Finding the biaxial strain in the (10-10) plane that gives PtS2 (CdI2 type) a target volume per atom

Runs with rVV10 in VASP are used to find the biaxial strain in the (10-10) plane at which the volume per atom of PtS2 (CdI2 type) equals 18.3 Å³ within 0.1 Å³. Calculations are available only at the following settings: -3, -1.5, 0, +1.5 and +3 %.

At 0 %, the result is 19.1 Å³. So far the result is too high. It is known that stretching a crystal usually gives it more volume. The search therefore continues with -3 % and obtains 18.3 Å³. With this value inside the tolerance, no further runs are needed.